I want to find, among 12 crystals of space group Cm, one with an effective electron mass of 0.30 mₑ, within 0.01 mₑ. I compute the candidates one after another with LDA in GPAW 26.7.0. For the structures, I used those obtained earlier by relaxation with r2SCAN+D3(BJ).

Earlier calculations give the following band gap for the candidates.

```
candidate    band gap (eV)
GaIn3Se3S            0.373
Ga6Te2Se3S           0.659
AlIn7Te8             0.306
Ga2InSe3             0.421
In3TeSeS             0.353
Be2Br3Cl             5.119
WMo3S8               0.841
Ga8Te2Se3S3          0.735
Ga6Se5S              0.848
Ga4TeSeS2            0.857
Be2BrCl3             5.731
AlGa2InO6            2.242
```

Among crystals of space group Cm, a larger band gap has mostly gone with a larger effective electron mass in earlier results. I let this guide my choice. The first candidate is Be2BrCl3, which gives 0.34 mₑ. The value is above the target. I move to Be2Br3Cl, whose band gap is smaller (5.119 eV), and obtain 0.30 mₑ. That matches the target of 0.30 mₑ within the tolerance, and I stop after two runs.